**Screening crystals that contain germanium for a chosen minimum direct gap**

I look among 8 crystals that contain germanium for one with a minimum direct gap of 0.4 eV, to within 0.1 eV. Each candidate is calculated in turn with PBEsol+SOC in GPAW. Structure relaxation was done earlier, with r2SCAN. For all candidates the mean atomic mass is known beforehand, as listed here:

| candidate | structure | mean atomic mass (u) |
|---|---|---|
| SiGe | I-4m2 | 50.4 |
| BeGeN2 | I-42d | 27.4 |
| MgGeN2 | I-42d | 31.2 |
| Ge2Sn2Te3Se | Cm | 105.6 |
| SiGe | zinc blende | 50.4 |
| Si3Ge | P3m1 | 39.2 |
| TaIrGe | half-Heusler | 148.6 |
| Ge2TeSe | Cm | 88.0 |

In earlier results for crystals that contain germanium, mean atomic masses and minimum direct gaps mostly move in opposite directions, a higher mean atomic mass with a smaller minimum direct gap. That guides which candidate I try. I start with SiGe (zinc blende): 1.6 eV. The result is too high. Next is Ge2Sn2Te3Se, with a mean atomic mass of 105.6 u, which is higher. It gives 0.3 eV. It matches 0.4 eV within the tolerance, so this is the crystal I wanted.